The aim is to find the pressure at which CsCl (rock salt) has a density of 3.792 g/cm³, to within 0.040 g/cm³. I use PBEsol in VASP. The settings I can compute are limited to 0, 1.5, 3 and 6 GPa.

At 6 GPa, the result is 4.255 g/cm³.

So far the result is too high. Because pressure raises the density, the next run used 1.5 GPa. It gives 3.692 g/cm³.

From a straight line through the last two points, the target lies at roughly 2.3 GPa. I use 3 GPa and get 3.914 g/cm³.

The search ends without a match. Results for 1.5 GPa and 3 GPa, adjacent settings, fall on either side of 3.792 g/cm³, and both are outside the tolerance. 1.5 GPa comes closest at 3.692 g/cm³. Interpolating linearly between them, I estimate the target setting at about 2.2 GPa.

For reference, I give the full list of runs in the order in which they were carried out.

```
pressure (GPa),density (g/cm³)
6,4.255
1.5,3.692
3,3.914
```